Calculations with LDA in PySCF are made for one candidate at a time to find which of 11 crystals of three elements has a Fermi velocity of 2.875 ×10⁵ m/s to within 0.100 ×10⁵ m/s. Relaxation of the structures had been done separately with r2SCAN.

The table below gives the mean atomic mass of every candidate, known in advance.

\begin{tabular}{lr}
\hline
candidate & mean atomic mass (u) \\
\hline
Fe2CoSn (F-43m) & 72 \\
Ru2WMo (P4/mmm) & 120 \\
Rh2WMo (P4/mmm) & 121 \\
Pt2WMo (P4/mmm) & 167 \\
Fe2CoGe (F-43m) & 61 \\
AlPt2Mo (Pmm2) & 128 \\
TaPt2Mo (Pmm2) & 167 \\
Fe2CoPb (F-43m) & 94 \\
PdTeSe (P3m1) & 104 \\
GaFe2Co (F-43m) & 60 \\
Pt2WMo (Pmm2) & 167 \\
\hline
\end{tabular}

Guiding rule, from earlier results for crystals of three elements: the mean atomic mass and the Fermi velocity mostly rise together, so a higher mean atomic mass points to a higher Fermi velocity.

The search begins with PdTeSe, for which the result is 5.916 ×10⁵ m/s. Too high. Moving to a lower mean atomic mass, GaFe2Co (60 u) is calculated and yields 2.904 ×10⁵ m/s. This crystal meets the target, and no further candidates need to be checked.